The question here is which of 12 films that contain nitrogen has a minimum direct gap of 0.7 eV, within 0.1 eV. We calculate the minimum direct gap for one candidate at a time with PBEsol in GPAW 26.7.0.

From previous calculations, we already know the mean nearest-neighbour distance of every candidate. They are listed below.

```
candidate	crystal structure	film	mean nearest-neighbour distance (Å)
ScN(110)	–	10 Å, Sc at the surface	2.108
Ge2PNO(010)	Cc	9.3 Å	1.896
MgGeN2(11-20)	P3m1	4.8 Å	1.860
GeSnN2(010)	Ima2	11.5 Å	1.930
SiGeN2O(100)	P2_1	19.2 Å	1.700
ZnGeN2(010)	Pna2_1	12.8 Å	1.881
NaGeNO(100)	Pca2_1	5.6 Å	1.869
Sc2AlN3(001)	Immm	9.2 Å	2.051
Al5InN6(010)	C2/m	8.9 Å	1.964
InN(110)	zinc blende	3.5 Å	2.046
NaNO2(100)	Imm2	7.1 Å	1.536
YScN2(010)	C2/m	5.0 Å	2.153
```

Among films that contain nitrogen, a larger mean nearest-neighbour distance has mostly gone together with a smaller minimum direct gap in earlier results, which helps guide the choice here. Starting with MgGeN2(11-20), we get 0.9 eV. That is too high, so we pick a crystal with a larger mean nearest-neighbour distance next: Ge2PNO(010), whose mean nearest-neighbour distance is 1.896 Å. It gives 1.3 eV. The result for Ge2PNO(010) went the wrong way, so the mean nearest-neighbour distance alone does not decide it. We continue with the search. To bring the value down, we choose a crystal with a larger mean nearest-neighbour distance, namely InN(110) (2.046 Å). The result is 1.2 eV. The result is above the target, so we move to a larger mean nearest-neighbour distance and try YScN2(010), at 2.153 Å. It gives 0.3 eV. Drawing a straight line through the last two points, the target should be near a mean nearest-neighbour distance of 2.105 Å. We take ScN(110) (2.108 Å), the nearest one left, and get 0.7 eV. The result falls inside the tolerance, so this crystal is the one we were after.